### Finding the share of Ni replaced by Pd that gives Ni3Sb4 (C2/m) a chosen density of states near the Fermi level

At which share of Ni replaced by Pd does the density of states near the Fermi level of Ni3Sb4 (C2/m) reach 0.526 states/eV per atom, within 0.002 states/eV per atom? Calculations with WC in SIESTA 5.4.2 answer this. Calculations are available only at the following settings: 0, 33.3, 66.7 and 100 %.

The first run, at 100 %, gives 0.447 states/eV per atom. Since the first run already sat at one end of the range of settings and its value was too low, the remaining candidates all lie on one side of it. Of these, 33.3 % comes next, and it gives 0.525 states/eV per atom. This is within the tolerance of the target, so the search ends here.